Here the question is at which pressure the lattice parameter a of Ti2SN2 (Cmc2_1) comes to 10.6521 Å (within 0.0200 Å). Calculations with LDA in SIESTA provide the answer. Runs are available at 0, 2, 4 and 8 GPa and at no other settings.

The first run, at 2 GPa, gives 10.9164 Å. The value so far is too high. Since pressure usually shortens the lattice parameters, the next run moved to 8 GPa, which gave 10.6562 Å. That result lies within the tolerance, and no further runs were needed. The search took two runs in total.